**Looking among crystals of space group P3 for one with a given mean nearest-neighbour distance**

Out of 14 crystals of space group P3, which one has a mean nearest-neighbour distance of 2.0266 Å within 0.0090 Å? Candidates are calculated one at a time with PBEsol in the unnamed plane-wave code to answer this. For all candidates the mean atomic mass is known in advance, as shown in the following table.

| candidate | mean atomic mass (u) |
|---|---|
| Ba2Sc3GaO8 | 43.37 |
| Ba2Al3FeO8 | 38.53 |
| Ba2GaFe3O8 | 45.71 |
| Ba2GaIn3O8 | 58.35 |
| AlGaI6O18 | 44.08 |
| Al2Ga3InAsN5 | 43.58 |
| Ba2Al3InO8 | 42.74 |
| Ba2ScAl3O8 | 37.75 |
| Ba2AlGa3O8 | 45.63 |
| SrAlGaGe2O8 | 35.20 |
| Sc3Al3GaIn4BN12 | 38.49 |
| Ba2Al3GaO8 | 39.52 |
| Ca3Ag3AsP2 | 64.52 |
| Sc3Al3Ga3In2BN12 | 34.73 |

Earlier results for crystals of space group P3 show that those with a higher mean atomic mass mostly have a larger mean nearest-neighbour distance, which helps guide the choice of the next candidate.

First up is Sc3Al3GaIn4BN12, with a result of 1.9136 Å. The result is too low, so a crystal whose mean atomic mass is higher comes next. That is Ba2Sc3GaO8 (43.37 u), which gives 2.0278 Å. This crystal fits the requirement, so no further candidates need to be checked.